### Screening crystals that contain tin for a target formation energy

Which of 11 crystals that contain tin has a formation energy of -1.185 eV/atom, within 0.090 eV/atom? The formation energy is calculated with PBEsol in VASP 6.6.1, one candidate at a time.

The candidates and their known mean atomic mass:

```
candidate	mean atomic mass (u)
Au3SnSb2 (Cmmm)	158.86
LuW6Sn6 (P6/mmm)	153.10
AuSn2PO6 (Pmm2)	56.14
HfSiSnO6 (P1)	46.81
InCuSn2O6 (Pmm2)	51.18
SnPb5Se2S4 (P1)	120.07
GeSnTe2 (P2/m)	111.63
Al2Ga2SnO8 (C2/m)	33.85
HfNbSn2O6 (P4/mmm)	60.48
BaSnTe2 (R-3m)	127.81
MgSn2Sb2 (R-3m)	101.05
```

The mean atomic mass serves as a guide here, since earlier results for crystals that contain tin show that a higher mean atomic mass mostly comes with a higher formation energy.

AuSn2PO6 comes first and gives -1.064 eV/atom. Since that is too high, InCuSn2O6, with a lower mean atomic mass of 51.18 u, is next. Result: -1.230 eV/atom. The crystal fits the target -1.185 eV/atom. The search is finished.